Crystals that contain oxygen: locating a target band gap

Given 13 crystals that contain oxygen, we look for one whose band gap equals 3.20 eV within 0.10 eV, calculating candidates one by one with r2SCAN+D3(BJ)-ATM in the unnamed plane-wave code.

For each candidate, the formation energy from earlier calculations is:

| candidate | structure | formation energy (eV/atom) |
|---|---|---|
| Bi2SeO6 | Ccce | −1.13 |
| TeH5C9ClO | P-1 | −0.10 |
| HfSn3O8 | C222 | −2.30 |
| BaCaSn2O6 | I-42m | −2.48 |
| TaNO | P2_1/c | −2.21 |
| RbKNb2O6 | R3m | −2.77 |
| YV2AlO8 | I-4 | −2.89 |
| HfTiO4 | P2_1/c | −3.54 |
| Zn4SiSnO8 | F-43m | −1.89 |
| InAgTeO | P3m1 | −0.46 |
| MgZr2O5 | Cmcm | −3.53 |
| SrCaZr2O6 | Cmmm | −3.58 |
| HfTiO4 | I4_1md | −3.54 |

Earlier results for crystals that contain oxygen show that those with a higher formation energy mostly have a smaller band gap. This guides the choice of the next candidate.

A first calculation, for TeH5C9ClO, yields a band gap of 1.03 eV. The result falls short of the target. We therefore choose HfSn3O8, whose formation energy is lower (−2.30 eV/atom), and obtain 3.21 eV. The target is met by HfSn3O8, which gives 3.21 eV. This required two runs.